Which biaxial strain in the (001) plane brings TlAgI2 (I4/mcm) to the wanted in-plane stress

To find the biaxial strain in the (001) plane at which the in-plane stress of TlAgI2 (I4/mcm) comes to -0.17 GPa (within 0.03 GPa), I did a series of PBEsol calculations with CP2K. For the setting itself, the options are limited to -1, -0.5, +0.5 and +1 %.

First I tried +1 % and got 0.33 GPa.

With the current value too high, and given that more stretching needs more tensile stress, the sensible next step was -0.5 %. It produced -0.17 GPa. This lands close enough to the target of -0.17 GPa, and the search ended after two runs.